Adjusting biaxial strain in the (001) plane to reach a target volume per atom for Pt (fcc)

To identify the biaxial strain in the (001) plane giving a volume per atom of 15.040 Å³ (tolerance 0.006 Å³) for Pt (fcc), we performed PET-OMAD-S calculations in UPET at several settings. Runs are available at -0.8, 0, +0.8 and +1.6 % and at no other settings.

At 0 %, the calculated value is 14.998 Å³. The current value is too low. As stretching a crystal usually gives it more volume, the appropriate next setting is +1.6 %, and this yields 15.075 Å³. From the last two runs, a linear estimate puts the target at approximately +0.87 %. At +0.8 %, the closest available setting, the value is 15.037 Å³. With the target of 15.040 Å³ now matched within the tolerance, the search ends after three runs.